# Matching a prescribed effective hole mass within a set of crystals of four elements

The aim is an effective hole mass of 0.4 mₑ (within 0.1 mₑ) among 9 crystals of four elements. PBE calculations in CP2K treat one candidate at a time. Before the present calculations, each structure was relaxed with r2SCAN. As a starting point, the table below gives the band gap of each candidate from earlier calculations.

```
candidate,band gap (eV)
Y5Sc3In4N12 (I-4m2),0.477
CaZr2PbO6 (I-42m),3.325
Zn2Pb3Te4Se (C2/m),0.331
Si2GeSnO8 (P3m1),2.998
RbScHf2O6 (Amm2),3.385
Sr3HfTi2O9 (P4/mmm),1.786
K3NaSe2O6 (P-3),4.414
GaB5Sb2As4 (Cm),0.381
NaLaHf2O6 (I-42m),4.085
```

The choice of candidates relies on a trend from earlier results for crystals of four elements: a larger band gap mostly goes with a larger effective hole mass. For K3NaSe2O6, the first candidate, the calculated effective hole mass is 2.2 mₑ. Next is Y5Sc3In4N12, whose band gap of 0.477 eV is smaller. Its result is 0.3 mₑ. With this, the crystal sought is found after two runs.